The density of AlN (wurtzite) is to be brought to 3.25 g/cm³, within 0.01 g/cm³. The required pressure is found by runs with PBEsol, done in Quantum ESPRESSO. No settings other than 0, 5, 10, 15 and 20 GPa can be used for the runs.

First, 5 GPa is tried. It gives 3.33 g/cm³. 0 GPa is chosen next. The reason is that the current value is too high and pressure raises the density. The run at 0 GPa gives 3.25 g/cm³. The result is close enough to 3.25 g/cm³, and the search is complete.